This search looked for the biaxial strain in the (0001) plane that gave GaN (wurtzite) a maximum zone-centre phonon frequency without LO shift of 629.46 cm⁻¹, within 1.00 cm⁻¹. The maximum zone-centre phonon frequency without LO shift was calculated with PBE, using VASP. The only settings at which runs could be carried out were 0, +1.2, +2.4 and +3.6 %.

A first run was made at +2.4 %. It gave 636.62 cm⁻¹. The value was above the target. Since one run could not show the direction, a second run was made at +1.2 %, which gave 644.47 cm⁻¹. A straight line through the last two runs reached the target at about +3.5 %. The nearest available setting was +3.6 %, which gave 629.60 cm⁻¹. This was within the tolerance of the target, so the search ended.